Among 11 crystals with the zinc-blende structure, we search for one with an elastic constant C12 of 134.70 GPa within 4.00 GPa, calculating each candidate separately with vdW-DF-cx in SIESTA 5.4.2. Earlier calculations give the following values of volume per atom for the candidates.

| candidate | volume per atom (Å³) |
|---|---|
| SiGe | 21.9 |
| GePb | 32.8 |
| HgSe | 28.6 |
| InP | 26.1 |
| GaAs | 23.6 |
| SiC | 10.6 |
| InAs | 29.1 |
| ZnO | 12.1 |
| GeSn | 29.6 |
| TaGe | 24.3 |
| SnC | 16.5 |

Earlier results for crystals with the zinc-blende structure show that those with a larger volume per atom mostly have a lower elastic constant C12. This guides the choice of the next candidate.

For SiGe, the first candidate, the result is 47.54 GPa. To bring the value up, the next candidate has a smaller volume per atom: SiC (10.6 Å³). It returns 132.79 GPa. Here we have found the crystal in question, and no further run is needed.